**Adjusting the pressure until SiO2 (Cc) has the wanted mean nearest-neighbour distance**

I search for the pressure that gives SiO2 (Cc) a mean nearest-neighbour distance of 1.604 Å, within 0.001 Å. The runs use r2SCAN in GPAW. I can run the calculations at 0, 3, 6 and 9 GPa and at no other settings.

Starting at 0 GPa, I get a value of 1.617 Å.

So far the value comes out too high. I choose 6 GPa next because pressure usually brings the atoms closer together, and it gives 1.608 Å.

A straight line through the last two runs reaches the target at about 8.7 GPa. The nearest setting available is 9 GPa, and it gives 1.605 Å.

This lies within the tolerance, so I stop the search.